Matching a wanted density within crystals that contain tantalum

I looked for a crystal among 12 crystals that contain tantalum whose density is 7.968 g/cm³ to within 0.300 g/cm³, computing one at a time with SevenNet-l3i5 in SevenNet.

Each candidate's mean atomic mass is known in advance:

```
candidate              mean atomic mass (u)
TaNbMo2P4 (P3m1)                      73.71
Ta7CrN8 (P-3m1)                       89.42
ScTaIn2As2 (F222)                    100.90
TaIr3O8 (Cmmm)                        73.80
TaNb4Mo5 (P4/mmm)                    103.23
LaTaSi2O8 (I-4m2)                     42.00
Ta3Mo2 (Fmmm)                        146.95
TaNb3Ge4Sn2Sb2 (I4mm)                102.59
LaTa2CuO7 (I-4m2)                     61.49
TaMn2 (P6_3/mmc)                      96.94
TaRe (Cmmm)                          183.58
TaReSb2O8 (I-4)                       61.56
```

The choice uses a trend from earlier results for crystals that contain tantalum: where the mean atomic mass is higher, the density is mostly higher too.

First candidate TaRe, result 18.489 g/cm³. Since the value is too high, the next candidate is TaNbMo2P4, whose mean atomic mass is lower (73.71 u). Result: 7.959 g/cm³. It matches 7.968 g/cm³, which ends the search after two runs.